# Search for the share of O replaced by S at which LiO (P6_3/mmc) reaches a given lattice parameter a

Goal: a lattice parameter a of 3.15 Å for LiO (P6_3/mmc), within 0.04 Å, by varying the share of O replaced by S. All runs use PBEsol in SIESTA. Each run must use one of the following settings: 0, 25, 50, 75 and 100 %.

Run 1 at 25 %: 3.40 Å. The result lies above the target, and a single run gives no direction. The run at 0 % gives 3.16 Å. That is close enough to 3.15 Å, and no further runs are made.